## Films that contain niobium: looking for a suitable work function

I looked for one of 16 films that contain niobium with a work function of 4.19 eV within 0.03 eV, calculating the candidates one by one with PBE in Quantum ESPRESSO 7.5. Here are the mean nearest-neighbour distances of the candidates, as known from previous calculations:

| candidate | crystal structure | film | mean nearest-neighbour distance (Å) |
|---|---|---|---|
| HfNbN2(11-20) | P-6m2 | 7.6 Å | 2.128 |
| Ta2NbRu3(110) | P4/mmm | 4.3 Å | 2.593 |
| TaNb3(110) | Fm-3m | 4.7 Å | 2.705 |
| Nb2CN(100) | Imm2 | 7.5 Å | 2.140 |
| TiNbP2(100) | Imm2 | 5.0 Å | 2.411 |
| Nb2MoCN2(11-20) | P-6m2 | 4.4 Å | 2.088 |
| NbAs(100) | I4_1md | 6.9 Å | 2.568 |
| TiNbB2(010) | Amm2 | 6.6 Å | 2.036 |
| Ti2NbN3(001) | I4/mmm | 12.9 Å | 2.089 |
| NbN(11-20) | NiAs type | 10.4 Å | 2.134 |
| Ta5NbC6(010) | C2/m | 4.8 Å | 2.182 |
| NbW2(010) | Fmmm | 4.5 Å | 2.638 |
| NbVN2(11-20) | P3m1 | 9.3 Å | 1.898 |
| NbMo(010) | Cmmm | 9.2 Å | 2.734 |
| NbAl3Pt2(110) | Pmc2_1 | 3.7 Å | 2.545 |
| TaNbP2(010) | Cm | 6.7 Å | 2.464 |

For films that contain niobium, previous results suggest that where the mean nearest-neighbour distance is larger, the work function is mostly larger too. I let that guide the search.

The first candidate was Ta2NbRu3(110), with a work function of 4.34 eV. Since the result is above the target, I picked TaNbP2(010), whose mean nearest-neighbour distance is smaller, at 2.464 Å. It came out at 4.74 eV. With TaNbP2(010) the search went backwards, despite the rule of thumb, so the mean nearest-neighbour distance evidently isn't everything. With the result too high, I turned to Nb2MoCN2(11-20), which has a smaller mean nearest-neighbour distance (2.088 Å), and obtained 3.94 eV. Drawing a straight line through the two latest results gives about 2.206 Å for the mean nearest-neighbour distance. Ta5NbC6(010), at 2.182 Å, is the nearest of the remaining crystals, and its result was 4.19 eV. So this is the crystal in question, and the search ended after four runs.